### Worked example: choosing among crystals that contain titanium by formation energy

Consider 16 crystals that contain titanium. Using PET-OMat-S in UPET 0.3.1, we calculate the formation energy candidate by candidate until one reaches −1.5396 eV/atom within 0.0600 eV/atom.

From earlier calculations we have the mean nearest-neighbour distance for each candidate. These values are shown below.

```
candidate    structure  mean nearest-neighbour distance (Å)
TiGe2           P6/mmm                                2.659
TiCr2Ga5        I4/mmm                                2.630
TiAgIrMo          Pmm2                                2.771
Ti2Cu5AgMo2       P4mm                                2.605
Hf3Ti5N4          Amm2                                2.121
HfTiNb2C4          R3m                                2.238
BaTiS3        P6_3/mmc                                2.631
TiAu         CsCl type                                2.831
Ti6CrAlC4        P-6m2                                2.226
Ti2TaN3            R32                                2.175
TiNi2Ag        Heusler                                2.603
TiNb2MoN4         P3m1                                2.191
HfTiNbN3         P-3m1                                2.189
TiCoCu            Imma                                2.512
ZrTi2WN4          P2/m                                2.148
ZrTi6C2N5           Cm                                2.112
```

To guide the choice, we use what earlier results for crystals that contain titanium show, namely that a larger mean nearest-neighbour distance usually comes with a higher formation energy.

The first candidate is TiGe2, and its formation energy comes out as −0.1041 eV/atom. We are above the target and therefore move to a smaller mean nearest-neighbour distance. For ZrTi6C2N5, at 2.112 Å, we find −1.5289 eV/atom. We have therefore found the crystal we were looking for, after two runs in total.